Search over biaxial strain in the (001) plane for a chosen density of states near the Fermi level of CoPd (Pmma)

Target: a density of states near the Fermi level of 1.01 states/eV per atom for CoPd (Pmma), within 0.01 states/eV per atom. Setting varied: biaxial strain in the (001) plane. Each run is calculated with vdW-DF in SIESTA 5.4.2. The crystal structures were relaxed beforehand with a different method, PBEsol. Calculations can be performed at -3, -1.5, 0, +1.5 and +3 % only.

Starting at 0 %, the run returns 1.10 states/eV per atom. The value is above the target, and the direction is not yet known. A second run is made at +1.5 %, giving 1.15 states/eV per atom. From the last two runs, a linear estimate places the target at about -2.7 %. At -3 %, the nearest setting available, the result is 1.01 states/eV per atom. That lies within the tolerance, which ends the search.